## Finding a crystal with a set band gap among crystals that contain gallium

The question in this part is which of 16 crystals that contain gallium has a band gap of 1.236 eV, within 0.100 eV, where the band gap is calculated for one candidate at a time with LDA in Quantum ESPRESSO 7.5. For the structures, I used geometries that had been relaxed earlier with PBEsol. The table below lists the known mean atomic mass of all the candidates.

| candidate | structure | mean atomic mass (u) |
|---|---|---|
| GaIn3As2N2 | Pm | 74 |
| GaN | wurtzite | 42 |
| Sc2AlGa3N6 | P3m1 | 34 |
| GaBP2 | P-4m2 | 36 |
| Al2GaBN4 | I-42m | 24 |
| Al4Ga4SbP7 | Pm | 45 |
| La2GaNi2As | Imm2 | 90 |
| Ga2PN | P-4m2 | 46 |
| Ga2SbAs | P3m1 | 84 |
| GaAsO4 | P3_121 | 35 |
| Ga2InAs3 | P3m1 | 80 |
| GaAlP2 | R3m | 40 |
| GaP | zinc blende | 50 |
| Ga4InSb3As2 | I-4m2 | 91 |
| Ga2InAsP2 | Imm2 | 65 |
| AlGa2N3 | Imm2 | 35 |

Among crystals that contain gallium, previous results suggest that when the mean atomic mass is higher, the band gap is mostly smaller, so this relation was used to select candidates.

Starting with Ga2PN, the band gap comes out as 0.000 eV. The result is too low, which points to a lower mean atomic mass. The next candidate is therefore Al2GaBN4, with a mean atomic mass of 24 u, and it gives 3.010 eV. Drawing a straight line through the last two results, the target would be reached at a mean atomic mass of about 37 u, so the nearest remaining candidate, GaBP2 (36 u), was calculated next and gives 0.206 eV. From a linear estimate based on the last two results, the target lies at a mean atomic mass of about 32 u. I therefore chose Sc2AlGa3N6, the nearest remaining candidate with 34 u, which gives 1.283 eV. This value is sufficiently close to the target, so this crystal is the one the search was aiming for.